We want the band gap of Li2NbBiO6 (P4/m) to be 0.147 eV, within 0.030 eV. The question is which pressure gives this. Calculations with PBE in CP2K answer it. Structure relaxation was done earlier, with r2SCAN. The allowed settings are 0, 4, 8 and 16 GPa. We cannot run a calculation at any other setting.

Start with 8 GPa. The calculation returns 0.314 eV. This is too high. One run does not show which way to go. So a second run is made at 0 GPa. It gives 0.000 eV.

A linear estimate from the last two runs gives about 3.7 GPa. The nearest available setting is 4 GPa. There we get 0.162 eV. The result lies within the tolerance. We are done after three runs.

For reference, the runs are listed below in the order in which they were made.

<table>
<tr><th>pressure (GPa)</th><th>band gap (eV)</th></tr>
<tr><td>8</td><td>0.314</td></tr>
<tr><td>0</td><td>0.000</td></tr>
<tr><td>4</td><td>0.162</td></tr>
</table>